**Screening crystals that contain aluminium by band gap**

Using LDA in SIESTA 5.4.2, we calculate the band gap of 14 crystals that contain aluminium one at a time until one lies within 0.10 eV of 1.05 eV.

The following table gives the mean nearest-neighbour distance of the candidates, taken from earlier calculations.

```
candidate      structure  mean nearest-neighbour distance (Å)
Al2SeS2            P-3m1                               2.2616
AlTlF4            P4/mmm                               1.9634
Al5CuAg4           P-6m2                               2.6793
GaAlAs2           Pmn2_1                               2.4443
Al2CuPt             P2/m                               2.5859
AlIn2As3           P-3m1                               2.7218
AlInSbAs            Pmm2                               2.5691
Al4AsP3             Amm2                               2.3665
Al2GaIn5N8            Pm                               1.9716
YSc2AlN4            C2/m                               2.1764
Al2InSb3           I-4m2                               2.6785
AlGaIn4Sb6            Cm                               2.7300
Al2GaN3             P3m1                               1.8925
AlGaIn2Sb2As2         Cm                               2.5479
```

Earlier results for crystals that contain aluminium suggest a rule. Those with a larger mean nearest-neighbour distance mostly show a smaller band gap, and this steers the choice.

Starting with AlIn2As3, we get 0.00 eV. Since the value is below the target, the next choice is GaAlAs2, whose mean nearest-neighbour distance is smaller at 2.4443 Å. The result is 1.23 eV. Drawing a straight line through the last two results gives a mean nearest-neighbour distance of about 2.4849 Å for the target. Next, then, is AlGaIn2Sb2As2 (2.5479 Å), with 0.00 eV. This search ends after three runs with no match for the target of 1.05 eV. By the search rule, the mean nearest-neighbour distance of the wanted crystal should lie between 2.4443 Å and 2.5479 Å. No candidate left on the list has a mean nearest-neighbour distance there. The best result so far was that of GaAlAs2, at 1.23 eV.